Among 14 crystals that contain germanium, one with a transverse speed of sound of 6.24 km/s, within 0.10 km/s, was sought. Each candidate was calculated in turn with PBE in the unnamed plane-wave code.

Before the search, the volume per atom of each candidate was already known from earlier calculations:

```json
[
  {"candidate": "GeO2", "structure": "P3_121", "volume per atom (Å³)": 14.4},
  {"candidate": "HfTiSi2Ge2", "structure": "F222", "volume per atom (Å³)": 16.2},
  {"candidate": "CdCo6Ge6", "structure": "P6/mmm", "volume per atom (Å³)": 13.4},
  {"candidate": "Zn2SiGeAs4", "structure": "I-4", "volume per atom (Å³)": 22.8},
  {"candidate": "Si3Ge3N8", "structure": "R-3m", "volume per atom (Å³)": 9.3},
  {"candidate": "Ti2GeO6", "structure": "C2", "volume per atom (Å³)": 18.2},
  {"candidate": "Ge3SnF8", "structure": "C2", "volume per atom (Å³)": 18.9},
  {"candidate": "SiGe", "structure": "Imm2", "volume per atom (Å³)": 22.0},
  {"candidate": "SiGe", "structure": "NiAs type", "volume per atom (Å³)": 18.3},
  {"candidate": "Si3Ge2SnN8", "structure": "Pm", "volume per atom (Å³)": 12.2},
  {"candidate": "Li7Ge2", "structure": "Cmmm", "volume per atom (Å³)": 15.2},
  {"candidate": "GeSe2", "structure": "I-42d", "volume per atom (Å³)": 29.6},
  {"candidate": "Hf2GeO6", "structure": "C2", "volume per atom (Å³)": 21.2},
  {"candidate": "HfGeO4", "structure": "P2_1/c", "volume per atom (Å³)": 11.3}
]
```

Among crystals that contain germanium, a larger volume per atom mostly went with a lower transverse speed of sound in earlier results, and the search made use of this.

The first candidate was Zn2SiGeAs4, with a transverse speed of sound of 2.87 km/s.

The value fell short of the target, so the search moved to a smaller volume per atom, taking Si3Ge3N8 (9.3 Å³). It gave 6.18 km/s.

The search ended here, since this crystal was the one being looked for.